I looked for the biaxial strain in the (001) plane at which W2MoSi5Ge (Cm) has a density of 9.179 g/cm³, allowing 0.020 g/cm³ either way, and used PBEsol in VASP for every run. The available settings are 0, +1, +2 and +3 %. No runs are possible between or beyond these values.

I began with a run at +3 % and got 8.739 g/cm³. At this point the result was too low. It is known that stretching a crystal usually lowers its density, and that told me which side to search on. The next setting was +1 %, with a result of 9.025 g/cm³. Drawing a straight line through the last two results, I expected the target near −0.1 %. The closest setting I could use was 0 %, which gave 9.176 g/cm³. Since this lies within the tolerance, no further runs were needed. The search took three runs in total.

I collect all the runs from this section in the following table, in the order in which they were made.

| strain (%) | density (g/cm³) |
|---|---|
| 3 | 8.739 |
| 1 | 9.025 |
| 0 | 9.176 |